Search over pressure for a target elastic constant C13 of TiAl (P4/mmm)

The question addressed is at which pressure the elastic constant C13 of TiAl (P4/mmm) reaches 106.9 GPa, within 1.0 GPa. This is answered by PET-OMAD-S calculations in UPET 0.3.1. The runs are limited to 0, 2, 4, 6 and 8 GPa, and no other settings can be calculated.

A first run was made at 0 GPa, giving 83.8 GPa.

The first run was made at an end of the available range, and the value obtained was too low. Only settings on one side therefore remain, and 2 GPa is used next. A value of 94.0 GPa is obtained.

A straight line through the last two runs reaches the target at about 4.5 GPa. The nearest available setting, 4 GPa, was run next and gave 103.3 GPa.

The next run was made further along, at 6 GPa, because the last step had not gone far enough. It gave 106.5 GPa.

The tolerance is met, so the search is ended here.